**Finding the biaxial strain in the (110) plane that gives TiCu (P4/nmm) a chosen density**

In this search, the setting that changes is the biaxial strain in the (110) plane, and the goal is a density of 6.828 g/cm³ for TiCu (P4/nmm), within 0.030 g/cm³. All runs use r2SCAN+D3(BJ) in the unnamed code. The calculations can only be carried out at a fixed set of settings, namely -3, -1.5, 0, +1.5 and +3 %.

A first calculation at 0 % yields 6.710 g/cm³.

It is known that stretching a crystal usually lowers its density. Because the result obtained so far is too low, the next run uses -1.5 %, and it yields 6.846 g/cm³.

That result lies within the tolerance, and the search ends here, after two runs.